### Search over shear strain between [11-20] and [0001] for a target phonon-limited resistivity at 300 K in Ti (P6/mmm)

The question is at which shear strain between [11-20] and [0001] the phonon-limited resistivity at 300 K of Ti (P6/mmm) reaches 51.52 μΩ cm, within 0.06 μΩ cm. Calculations with PBEsol in the unnamed code answer it. Runs are available only at 0, +0.75, +1.5 and +2.25 %.

The first setting is 0 %. It gives 50.80 μΩ cm. The starting setting was the most extreme one available. Its value fell short of the target. Settings on the far side do not exist, so the search moved the other way. With +1.5 %, the value is 51.53 μΩ cm. This value lies close enough to the target of 51.52 μΩ cm. The search is complete. By interpolation, the setting for exactly 51.52 μΩ cm is about +1.479 %.